## Band gap across crystals of space group Imm2: search for a target value

This search goes through 12 crystals of space group Imm2, calculating the band gap of each in turn with HSE06 in VASP, until one reaches 1.918 eV within 0.200 eV. Geometries come from an earlier relaxation with PBEsol. Each candidate's mean atomic mass is known in advance and listed below.

```
candidate     mean atomic mass (u)
ZrHfSi2O8                       38
Mg3TeSeS                        52
Zn5TeSeS3                       63
Al2GaBi2P                       95
BaSrZr2O6                       50
Al2GaSb2P                       66
MgZnAl2Ga2O8                    29
CsTlP2S6                        59
YScAl2O6                        28
GaB2P3                          31
Al2GaAs2P                       51
ScAl2InO6                       31
```

Guiding the choice is a trend from earlier results for crystals of space group Imm2: those with a higher mean atomic mass mostly have a smaller band gap.

For ZrHfSi2O8, the first candidate, the band gap is 4.822 eV.

That is too high, so a crystal with a higher mean atomic mass is next: Al2GaSb2P, whose mean atomic mass is 66 u. It gives 1.123 eV.

Linear estimate: a mean atomic mass near 60 u. The closest remaining candidate is CsTlP2S6 at 59 u, which yields 2.714 eV.

Drawing a straight line through the last two points suggests a mean atomic mass of roughly 63 u, so Zn5TeSeS3 (63 u) is next. It gives 2.175 eV.

Between 63 u and 66 u is where the mean atomic mass of the wanted crystal should lie, judging by the results so far and the rule used for the search. No untried candidate lies in that range, so the search ends without a result. The closest value, 2.175 eV, belongs to Zn5TeSeS3.